## A crystal with the wanted maximum zone-centre phonon frequency without LO shift among crystals that contain cobalt

The target was a maximum zone-centre phonon frequency without LO shift of 562 cm⁻¹, within 10 cm⁻¹. The candidates were 17 crystals that contain cobalt. I calculated one at a time, with PBEsol in the unnamed code. These are the mean nearest-neighbour distances from earlier calculations, one per candidate.

| candidate | structure | mean nearest-neighbour distance (Å) |
|---|---|---|
| Li2FeCoO4 | C2/m | 1.9584 |
| CoNi3Si2Ge2 | Pm | 2.2876 |
| Al2CoAg | P4/mmm | 2.5404 |
| Co3Ni2Pt | I4_1/amd | 2.4703 |
| Al5Co4Ru | P4/mmm | 2.4646 |
| LiCo2Ge | Heusler | 2.3923 |
| CoRuSi4 | P4/mmm | 2.3160 |
| CoO | P4_2/mmc | 1.8544 |
| MnCoIrGe | F-43m | 2.5464 |
| HfAlCoRh | P4mm | 2.6115 |
| TiAlCoRh | P4mm | 2.5337 |
| ScTaMnCo | P4mm | 2.6053 |
| Co2WMo | Cmmm | 2.6053 |
| MnGaCo2 | Heusler | 2.4393 |
| Al4CoNiPt2 | Amm2 | 2.5104 |
| TiCo3Rh3Mo | P4mm | 2.5372 |
| CrFeCoGe | F-43m | 2.4410 |

Earlier results for crystals that contain cobalt show that those with a larger mean nearest-neighbour distance mostly have a lower maximum zone-centre phonon frequency without LO shift. I used that to pick the next candidate. The first run was for Co3Ni2Pt. It gave a maximum zone-centre phonon frequency without LO shift of 274 cm⁻¹. That is too low, so I picked a crystal with a smaller mean nearest-neighbour distance: CoO, at 1.8544 Å. It gave 621 cm⁻¹. The last two results, on a straight line, call for a mean nearest-neighbour distance near 1.9591 Å. Among the remaining crystals, Li2FeCoO4 is closest with 1.9584 Å. Its result was 556 cm⁻¹. This one fits, so I stopped here.